Finding the pressure at which Tl3BiF6 (Fm-3m) reaches a target band gap

To locate the pressure at which Tl3BiF6 (Fm-3m) attains a band gap of 3.35 eV within 0.02 eV, we performed PBE0 calculations in VASP at several settings. The crystal structures were taken from an earlier relaxation with PBE. Within the present set of calculations, the setting can take only the values 0, 0.5, 1 and 2 GPa, and values in between are not accessible.

We begin at 0 GPa, where the calculation yields 3.45 eV. With the first run placed at the outermost setting and its result above the target, every remaining candidate lies on one side. The next step is 1 GPa, and it gives 3.26 eV.

Fitting a straight line to the last two results suggests a setting of about 0.53 GPa. The run at 0.5 GPa, which is closest to this estimate, gives 3.36 eV. With this value inside the tolerance, the search is complete after three runs.